Calculations with PBEsol in the unnamed plane-wave code were used to find, among 11 films with (010) faces, one whose electron affinity is 3.565 eV, within 0.090 eV. One candidate was calculated at a time.

For each candidate the band gap was known beforehand from earlier calculations, as shown in the following table.

```
candidate	crystal structure	film	band gap (eV)
AlGaIn2P4(010)	Cm	10.0 Å	0.987
YNbO4(010)	C2/c	10.9 Å	3.417
InAgS2(010)	Pna2_1	12.3 Å	1.004
LaSbO4(010)	Pbcn	19.4 Å	2.762
AlGa4InAs6(010)	Cm	6.1 Å	0.220
Ag2SiTe3(010)	Cmc2_1	3.8 Å	1.162
AlAuAsBr(010)	Cc	22.8 Å	1.581
SrCa4O5(010)	C2/m	6.8 Å	2.274
AlGaIn2As3P(010)	Cm	4.1 Å	1.650
YCN(010)	C2/m	7.4 Å	0.158
Ge2SnTe2Se(010)	Cm	8.3 Å	0.601
```

The candidates were chosen with the help of earlier results for films with (010) faces, in which a larger band gap mostly goes together with a smaller electron affinity.

The first candidate taken was InAgS2(010), and its electron affinity came out as 4.770 eV.

The result exceeded the target, and SrCa4O5(010), whose band gap was 2.274 eV, was chosen for its larger band gap. It gave 1.315 eV.

By a linear estimate through the last two results, the target lies at a band gap of about 1.447 eV. Among the remaining candidates, AlAuAsBr(010) is closest, at 1.581 eV, and gave 3.617 eV.

This agrees with the target of 3.565 eV within the tolerance, and the search was concluded with this crystal. In total, three runs were made.